Biaxial strain in the (001) plane as a route to a target mean nearest-neighbour distance in AuBr (P4_2/ncm)

The question here is the biaxial strain in the (001) plane at which AuBr (P4_2/ncm) attains a mean nearest-neighbour distance of 2.5183 Å, within 0.0010 Å, and it is answered by calculations with PBE+D3 in SIESTA. Runs could be performed at -2.4, -1.2, 0, +1.2 and +2.4 % and at no other settings.

At +2.4 %, the first run yields 2.5053 Å. With the first run placed at the extreme end of the range and its result too low, the search could only move in one direction. 0 % was therefore tried next, giving 2.5188 Å. The result falls within the tolerance, which concluded the search. Between the runs, interpolation gives about +0.09 % as the point where 2.5183 Å is reached exactly.